### Au (P6_3/mmc): finding the share of Au replaced by Ag that gives a chosen maximum zone-centre vibration frequency

Which share of Au replaced by Ag brings the maximum zone-centre vibration frequency of Au (P6_3/mmc) to 176.77 cm⁻¹, within 1.00 cm⁻¹? Calculations with LDA, carried out in the unnamed plane-wave code, settle this. Runs are possible at 0, 25, 50, 75 and 100 % and at no other setting.

We begin at 0 %. The result is 153.41 cm⁻¹. With the first run at the edge of the range and its value too low, one side of the range is closed. The next run is at 25 %. Its value is 173.62 cm⁻¹. The last step went the right way but not far enough. The next run, further on at 75 %, gives 186.87 cm⁻¹. The results at 25 % and 75 % bracket the target. A run at 50 %, which lies between them, yields 176.86 cm⁻¹. This value is close enough to the target of 176.77 cm⁻¹. No further run is needed. By interpolation, a value of precisely 176.77 cm⁻¹ corresponds to about 49.3 %.